This section finds the biaxial strain in the (0001) plane at which W3MoTe2Se6 (P3m1) has an effective electron mass of 0.50 mₑ, within 0.01 mₑ. The runs use PBE+D3(BJ) in GPAW. Runs are available only at -1.5, -0.75, 0 and +0.75 %.

The first run, at 0 %, gives 0.53 mₑ. This is too high. One run does not show which way to go. So a second run is made at -0.75 %. It gives 0.50 mₑ. That is within the tolerance, so no further run is needed.